### Finding the pressure that gives La2NiSnO6 (P4/mmm) a chosen lattice parameter a

The lattice parameter a of La2NiSnO6 (P4/mmm) is to be brought to 3.945 Å, within 0.002 Å, by a suitable choice of pressure. The calculations use r2SCAN in VASP. Calculations can be run only at the settings 0, 1.5, 3, 4.5 and 6 GPa, so the answer has to be taken from among these values.

The first run, at 0 GPa, gives 3.975 Å. Here the value is too high, and pressure usually shortens the lattice parameters. This points to 1.5 GPa as the next setting, which yields 3.965 Å. Following a straight line through the last two runs, the target lies near 4.5 GPa. The next run uses 4.5 GPa, the nearest setting, and gives 3.946 Å. This is within the tolerance of the target, so the search ends after three runs.